At what strain along [100] under uniaxial stress does the mean nearest-neighbour distance of Si2GeSnO8 (Cmm2) reach 1.846 Å, to within 0.001 Å? We answer this with rigid-ion Morse calculations in LAMMPS. Calculations are available only at -3, -2, -1 and 0 %, so the answer has to be one of these settings.

Starting at 0 %, we find 1.853 Å.
With the value too high, the relevant fact is that stretching a crystal usually moves its atoms apart. Accordingly the next run uses −1 %, giving 1.846 Å.
We have thus reached 1.846 Å within the tolerance, and the search finishes here.